Calculations with PET-OMAD-S in UPET are used to find a suitable pressure for KBr (rock salt). The target is a lattice parameter a of 6.308 Å. The tolerance is 0.020 Å. Only the settings 0, 1.5, 3 and 6 GPa are available for runs.

A first calculation is made at 0 GPa. It returns 6.549 Å.

The current value is too high. It is known that pressure usually shortens the lattice parameters. The search therefore moves to 1.5 GPa, which gives 6.374 Å.

The last step fell short. The search continues past it, at 3 GPa. The calculation gives 6.253 Å.

The search ends without a match. The settings 1.5 GPa and 3 GPa are adjacent, and their results bracket the target of 6.308 Å. Neither is close enough. The nearest result is 6.253 Å, from 3 GPa. Interpolating linearly between them gives about 2.3 GPa.